At which pressure does the mean nearest-neighbour distance of LaScAl2O6 (P4/mmm) come to 1.9804 Å, within 0.0030 Å? This is answered by PBE calculations carried out in GPAW. Only 0, 5, 10 and 15 GPa are supported as settings for new runs.

Starting at 0 GPa, the result is 2.0051 Å. It is known that pressure usually brings the atoms closer together. With the current value too high, 5 GPa was therefore chosen next, and 1.9894 Å was obtained.

The linear estimate based on the last two runs is 7.9 GPa. Taking the nearest available setting, 10 GPa, yields 1.9752 Å. The target of 1.9804 Å is bracketed by the adjacent settings 5 GPa and 10 GPa, neither of which is close enough. The best available result is therefore 1.9752 Å, from 10 GPa. A straight line between the two results reaches 1.9804 Å at approximately 8.2 GPa.

The runs are summarised in the following table, in order of execution.

```
pressure (GPa)  mean nearest-neighbour distance (Å)
0                                            2.0051
5                                            1.9894
10                                           1.9752
```